How the density of AlGaBAs3 (P3m1) responds to biaxial strain in the (11-20) plane

The aim is to find the biaxial strain in the (11-20) plane at which the density of AlGaBAs3 (P3m1) reaches 4.53 g/cm³, within 0.01 g/cm³. Calculations with PBEsol in VASP answer this. Calculations could be carried out at 0, +1, +2 and +3 % and at no other settings.

Run one is at +3 %, with a result of 4.47 g/cm³.

The result so far is too low. It is known that stretching a crystal usually lowers its density. The next run therefore uses +1 %. It gives 4.60 g/cm³.

The last two runs suggest, on a straight line, a setting of about +2.1 %. The closest available choice is +2 %, which gives 4.53 g/cm³.

The result falls within the tolerance. In total, the search took three runs.